**The elastic constant C11 of crystals that contain aluminium: a screening**

The task: among 16 crystals that contain aluminium, find a crystal with an elastic constant C11 of 179.0 GPa, within 9.0 GPa. SevenNet 0.13.0 with SevenNet-l3i5 calculates one candidate after another. Earlier calculations provide the following values of the formation energy for the candidates.

| candidate | formation energy (eV/atom) |
|---|---|
| LiAlSn2O6 (R3) | −1.992 |
| Al3Ga3SbAs5 (P3m1) | −0.359 |
| TaAlPb2O6 (P4/mmm) | −2.198 |
| Ti2Al8NiCu (P4/mmm) | −0.231 |
| AlGa2As3 (P3m1) | −0.401 |
| Al5CuRu (P-6m2) | −0.166 |
| Y2Sc3AlN6 (P3m1) | −1.655 |
| VAlSi2S2 (P4mm) | −0.403 |
| GaAlP2 (P-4m2) | −0.535 |
| Al8Sb3AsP4 (R3m) | −0.380 |
| AlSb (zinc blende) | −0.177 |
| Al2Ga5BiO12 (R3) | −1.963 |
| Al6AsN5 (P31m) | −1.078 |
| AlRu2Mo (Heusler) | −0.507 |
| AlRu (CsCl type) | −0.690 |
| TiAlCoPt (P4mm) | −0.777 |

Earlier results for crystals that contain aluminium show that those with a higher formation energy mostly have a lower elastic constant C11, and this guides the choice of the next candidate.

The search starts with Al6AsN5, whose elastic constant C11 comes out as 272.8 GPa.

A higher formation energy should bring the value down, so we try Al8Sb3AsP4 (−0.380 eV/atom) and find 102.5 GPa.

A straight line through the last two results puts the target at a formation energy of about −0.694 eV/atom. Among the crystals left, AlRu comes nearest with −0.690 eV/atom, and it gives 329.3 GPa.

The last two points, on a straight line, place the target near a formation energy of −0.485 eV/atom. We choose AlRu2Mo, whose formation energy of −0.507 eV/atom comes closest, and obtain 306.8 GPa.

Too high, so we pick a crystal with a higher formation energy, namely AlGa2As3 at −0.401 eV/atom. It yields 105.4 GPa.

This is too low, so the next candidate has a lower formation energy: VAlSi2S2, with −0.403 eV/atom. It gives 176.8 GPa.

So the search ends here, with the crystal it looks for.